### Reaching a target mean nearest-neighbour distance in MgGeO3 (C2/m) through the thickness of a film with (001) faces

To find the thickness of a film with (001) faces at which MgGeO3 (C2/m) has a mean nearest-neighbour distance of 1.8004 Å (within 0.0006 Å), I ran PET-OMAD-S calculations in UPET 0.3.1. Runs are restricted to the following settings: 5.7, 11.5, 17.2 and 22.9 Å.

At 11.5 Å, the first calculation gives 1.7950 Å.

That is too low, and one run does not show which way to go, so the second run is at 5.7 Å. It gives 1.7884 Å.

The last change went in the wrong direction, so the next run is at 22.9 Å on the other side. That gives 1.8003 Å.

That is within the tolerance, so the search stops here.